## Searching crystals that contain chlorine for a target effective electron mass

This search covers 14 crystals that contain chlorine. The goal is an effective electron mass of 0.62 mₑ, within 0.05 mₑ. Each candidate is calculated in turn with PBEsol in VASP. Previously calculated values of the band gap are shown below. Each row is one candidate.

```
candidate    structure  band gap (eV)
KNaCl2            Cmcm          3.428
MnCdCu2Cl6          R3          1.481
K5PS4Cl2          Amm2          2.786
Cs2Sn2BrCl5       Cmmm          0.480
RbK5Cl6           C2/m          5.042
CdSnPbCl6         P312          1.651
CsRbPtCl6        F-43m          1.885
Sr2NCl            R-3m          1.774
Rb2SI3Cl3          R3m          0.990
Ag5I2Cl3          Immm          0.614
Na4BN2Cl        P4/mmm          1.141
Cs2NaGaCl6        R-3m          3.279
K4BrCl3          Pm-3m          4.843
CsRbNaYCl6       F-43m          5.056
```

For crystals that contain chlorine, earlier data link band gap and effective electron mass. A larger band gap mostly comes with a larger effective electron mass. The search follows this link. For K5PS4Cl2, the first candidate, the effective electron mass is 1.39 mₑ. The last result is too high. A smaller band gap should help, so Cs2Sn2BrCl5 (0.480 eV) is calculated. It gives 0.12 mₑ. By a straight line through the last two results, the target lies near a band gap of 1.388 eV. The next candidate is MnCdCu2Cl6, with 1.481 eV. It gives 0.60 mₑ. This crystal is the one that was searched for.